Which share of S replaced by Te gives SrS (rock salt) the bulk modulus we want

The question is at which share of S replaced by Te the bulk modulus of SrS (rock salt) reaches 37.4 GPa, within 0.5 GPa. I answered it with PBEsol calculations in VASP 6.6.1. I can only run it at 0, 25, 50, 75 and 100 %.

At 50 %, the first result is 41.9 GPa.

That is too high. One run doesn't show which way to go, so I made a second one at 75 %. It gives 38.4 GPa.

Still short of the target, though in the right direction. At 100 % the result is 35.8 GPa.

I ran out of settings to try. The target of 37.4 GPa is bracketed by 75 % and 100 %, which sit next to each other. Neither result is close enough. The best available is 75 %, at 38.4 GPa. Drawing a straight line between the two results, the target would fall at about 85 %.

Here are all the runs, in the order I made them.

```
share replaced (%),bulk modulus (GPa)
50,41.9
75,38.4
100,35.8
```